**Screening crystals of space group Pmm2 for a given band gap**

Which of 12 crystals of space group Pmm2 has a band gap of 0.75 eV, within 0.10 eV? The band gap is calculated with PBEsol in the unnamed code, one candidate at a time.

Earlier calculations provide the formation energy for each candidate, as listed in the table.

```
candidate	formation energy (eV/atom)
SrHfTiPbO6	-2.890
Al2CuAg	-0.078
ZrHf2NbSi4	-0.523
Zn3CdSe4	-0.635
Cs2Ba2Br3Cl3	-2.228
AuPd3	0.000
RbYSeO	-1.970
Zn3CdS4	-0.773
CdAg5Sn2	-0.035
Zn3CdO4	-1.333
AgAu3	-0.030
ZrHf2Pb3O9	-2.547
```

Earlier results for crystals of space group Pmm2 show that those with a higher formation energy mostly have a smaller band gap. This guides the choice of candidate.

The first candidate is ZrHf2Pb3O9. Its band gap comes out at 2.14 eV.

The value exceeds the target. A higher formation energy is called for. Zn3CdO4 has -1.333 eV/atom and gives 0.20 eV.

A linear estimate from the last two results points to a formation energy near -1.677 eV/atom. The closest remaining candidate is RbYSeO (-1.970 eV/atom). Its result is 0.77 eV.

RbYSeO gives 0.77 eV, which meets the target of 0.75 eV.